## Finding the strain along [1-100] under uniaxial stress that gives Ga2TeSe (P-3m1) a set mean nearest-neighbour distance

At which strain along [1-100] under uniaxial stress would the mean nearest-neighbour distance of Ga2TeSe (P-3m1) come to 2.5178 Å, within 0.0004 Å? We answered this with PBE+D3(BJ) runs in GPAW 26.7.0. Runs were possible only at -1.5, -0.75, 0, +0.75 and +1.5 %.

Starting at 0 %, we obtained 2.5166 Å.

The result so far was too low. It is known that stretching a crystal usually moves its atoms apart, so +0.75 % was chosen next and gave 2.5177 Å.

The value was within the tolerance, which ended the search.